### A search among crystals of space group Im-3m for a given shear modulus

Among 12 crystals of space group Im-3m, the target is a shear modulus of 21.6 GPa to within 3.0 GPa. Calculations use PET-OMat-S in UPET 0.3.1 and treat one candidate at a time. The candidates and their volumes per atom, as obtained in earlier calculations, are as follows.

| candidate | volume per atom (Å³) |
|---|---|
| LiZn3Ag4 | 15.99 |
| Al3FeCo4 | 11.55 |
| Li4Mg3Bi | 20.44 |
| Al4Ni3Rh | 12.50 |
| Y3ScRh4 | 19.40 |
| Se3S | 21.31 |
| Mn3Co5 | 11.62 |
| Mn7Co | 11.45 |
| Ti4Co3Ni | 13.29 |
| AgS3 | 17.45 |
| HfAl3Co4 | 12.70 |
| AlGa3Co4 | 11.87 |

The search draws on a trend seen earlier for crystals of space group Im-3m: a larger volume per atom mostly comes with a lower shear modulus. Candidate 1, Mn7Co, yields 33.8 GPa. Since the value is above the target, the next candidate has a larger volume per atom: Ti4Co3Ni at 13.29 Å³, giving 38.4 GPa. For Ti4Co3Ni, the rule of thumb fails: the result moved away from the target. The volume per atom alone does not settle the matter, so the search goes on. Since the value is above the target, the next candidate has a larger volume per atom: LiZn3Ag4 at 15.99 Å³, giving 21.2 GPa. This is the crystal the search was looking for.